We want the pressure at which Sc2BeP2S (P-6m2) has a lattice parameter a of 3.73 Å. A deviation of up to 0.01 Å is acceptable. The calculations use r2SCAN in VASP 6.6.1. Runs are possible only at the settings 0, 1.5, 3 and 6 GPa.

The first run is at 0 GPa. It gives 3.86 Å. We have a value that is too high. It is known that pressure usually shortens the lattice parameters. That points the search toward 3 GPa. With 3 GPa we obtain 3.79 Å. From the last two points, a straight line predicts the target at roughly 5.6 GPa. We choose 6 GPa, which is closest. The result is 3.73 Å. We are done. The setting 6 GPa gives 3.73 Å, which meets the target of 3.73 Å. In total we needed three runs.